# Finding the strain along [11-20] under uniaxial stress that gives ZnHgS2 (P3m1) its target uniaxial stress

For ZnHgS2 (P3m1), we are looking for the strain along [11-20] under uniaxial stress that gives a uniaxial stress of 1.64 GPa within 0.20 GPa. Each run is a PBEsol calculation in VASP. We can carry out the calculations at -3, -1.5, +1.5 and +3 %, and at no other settings.

Starting from -1.5 %, we get -0.90 GPa. Our current value is too low, and more stretching needs more tensile stress. That tells us which side to search, so the next setting was +3 %, giving 1.68 GPa.

With that inside the tolerance, we can stop. The search used two runs altogether. Between the runs, the value would hit exactly 1.64 GPa at roughly +2.93 %, going by interpolation.